Crystals that contain fluorine with a prescribed minimum direct gap

The search covers 14 crystals that contain fluorine, with a minimum direct gap of 4.767 eV, within 0.200 eV, as the aim. One candidate at a time is calculated with G0W0@PBE in ABINIT. The geometries come from an earlier relaxation with PBE. The mean atomic mass of each candidate is already known and is listed below.

| candidate | mean atomic mass (u) |
|---|---|
| YF3 (Fm-3m) | 36.5 |
| SbF3 (Fm-3m) | 44.7 |
| Ba2NF (P-3m1) | 76.9 |
| ZnF2 (rutile) | 34.5 |
| CdF2 (fluorite) | 50.1 |
| BiF3 (Fm-3m) | 66.5 |
| SrF2 (fluorite) | 41.9 |
| RbF (P6_3/mmc) | 52.2 |
| SrCaF4 (P4/mmm) | 33.9 |
| ZnF2 (fluorite) | 34.5 |
| RbZnF3 (cubic perovskite) | 41.6 |
| BaSrF4 (P4/mmm) | 50.2 |
| MgF2 (rutile) | 20.8 |
| TaO2F (P4/mmm) | 58.0 |

Earlier results for crystals that contain fluorine show that those with a higher mean atomic mass mostly have a smaller minimum direct gap. The choice of candidate follows this rule.

1. The calculation for ZnF2 (fluorite), taken first, yields 6.779 eV.
2. Since the result is too high, SbF3 is taken next, with its higher mean atomic mass of 44.7 u. It gives 4.791 eV.

With this value inside the tolerance, the search is complete after two runs.